Progress on adjusting strain along [001] under uniaxial stress to bring the minimum direct gap of Zr2N2O (P1) to a target value

At which strain along [001] under uniaxial stress does Zr2N2O (P1) reach a minimum direct gap of 1.719 eV, within 0.006 eV? We settle this with PBEsol calculations done in SIESTA. The crystal structures were relaxed beforehand with PBE, a different method from the one used for these values. The available settings are -4.5, -3, -1.5 and 0 %, and any answer must come from this list.

The first run, at 0 %, gives 1.849 eV. The first run already used the setting at the end of the range, and its value came out too high. Only settings on one side remain, so the next run used −1.5 %, which gave 1.816 eV. We are closer but not there yet, so we continued in the same direction to −4.5 %. It gives 1.719 eV. That result falls inside the tolerance, and the search ends after three runs.